Target: a strain normal to the plane of −0.98 % ± 0.10 % for Sn2SeS3 (P3m1), by adjusting the biaxial strain in the (11-20) plane. Calculations: PET-OMat-S+D3(BJ), UPET. Only the settings -3, -1.5, +1.5 and +3 % are available for runs.

A first run at −3 % yields 1.50 %. So far the result is too high. It is known that a crystal that is stretched in a plane usually gets thinner across it, so −1.5 % is the next setting to try. It gives 0.64 %. From a linear estimate the target lies at about +1.3 %. Running at the nearest setting, +1.5 %, yields −0.55 %. The last two runs, joined by a straight line, point to about +2.6 %. The closest setting we can use is +3 %, giving −1.04 %. The result lies within the tolerance, and the search ends after four runs.